The question is which strain along [11-20] under uniaxial stress brings the volume per atom of WMoSe4 (P-3m1) to 19.67 Å³, within 0.01 Å³. Each run uses PBE+D3(BJ) in VASP. Only the settings -1.5, -1, -0.5 and 0 % are available for runs.

Starting at 0 % gives 19.80 Å³.
It is known that stretching a crystal usually gives it more volume. With the current value too high, the next setting is −0.5 %, giving 19.74 Å³.
On a straight line through the last two points, the target lies at about −1.08 %. A run at the nearest setting, −1 %, gives 19.67 Å³.
That meets the target of 19.67 Å³ within tolerance. The search stops here, after three runs.